At what biaxial strain in the (10-10) plane does the mean nearest-neighbour distance of ZrHfNi6 (P-6m2) come to 2.4768 Å, to within 0.0010 Å? I looked for it with PBEsol, run in VASP 6.6.1. The runs are limited to -1.5, -1, -0.5 and 0 %.

I started at 0 %. That gives 2.4896 Å. Right now the value is too high. Since stretching a crystal usually moves its atoms apart, I moved to -1 %. The value there is 2.4765 Å.

That result meets the target within the tolerance. No further runs are needed. By interpolation between the runs, 2.4768 Å falls at about -0.977 %.